We look for the strain along [1-100] under uniaxial stress that gives HfSeS (R3m) a mean nearest-neighbour distance of 2.5888 Å, within 0.0010 Å. Each run is a PBE+D3(BJ) calculation in VASP. Runs were possible at a fixed set of settings only. These were -2.4, -1.2, 0, +1.2 and +2.4 %.

The search begins at +2.4 %, with a result of 2.6001 Å. The search tries +1.2 % next and gets 2.5988 Å. The reason for this choice is simple. The value was too high, and stretching a crystal usually moves its atoms apart. That step went the right way but not far enough. So we go on to 0 %. It gives 2.5976 Å. We keep going the same way, to −2.4 %. That gives 2.5805 Å. Draw a straight line through the last two points. It reaches the target near −1.2 %. At −1.2 %, the nearest option, the result is 2.5885 Å. The value is within the tolerance. No further runs are needed.